### Finding a crystal with a chosen elastic constant C12 among crystals of space group P-6m2

We calculate the elastic constant C12 of 8 crystals of space group P-6m2 one by one with PBE in GPAW until one reaches 18.45 GPa within 3.00 GPa.

The following table shows the mean nearest-neighbour distance of each candidate, taken from earlier calculations.

```
candidate	mean nearest-neighbour distance (Å)
Ti2GaAs3	2.64
SiC	1.77
Y2Se2S	2.77
Cs3IBr2	3.75
Tl3ICl2	3.31
Ta2AsP	2.57
Ba3Te2Se	3.46
Al2CuAgO4	1.94
```

For crystals of space group P-6m2, earlier results link a larger mean nearest-neighbour distance to a mostly lower elastic constant C12, and the search relies on this link.

We calculate Y2Se2S first and obtain 71.77 GPa. We continue with Cs3IBr2, whose mean nearest-neighbour distance is larger at 3.75 Å, because the last result is too high. This yields 7.22 GPa. A linear estimate from the last two results places the target near a mean nearest-neighbour distance of 3.58 Å. The nearest remaining candidate is Ba3Te2Se (3.46 Å), which yields 20.30 GPa. The result matches the target within the tolerance, which identifies this crystal as the one sought.